This section follows a search for the biaxial strain in the (0001) plane that brings the mean nearest-neighbour distance of W2C (P-31m) to 2.085 Å, with a tolerance of 0.001 Å, based on PET-OMAD-S runs in UPET. Runs are available at -2.25, -1.5, -0.75 and 0 % and at no other settings, which means the setting in question can only be one of these.

The initial run is made at 0 % and gives 2.097 Å.

It is known that stretching a crystal usually moves its atoms apart. With the current value too high, this pointed the search toward −0.75 %, and the run there gave 2.093 Å.

Drawing a straight line through the two most recent points puts the target at roughly −2.25 %, and the run at −2.25 %, the nearest available setting, yields 2.085 Å.

This satisfies the tolerance, and the search is complete.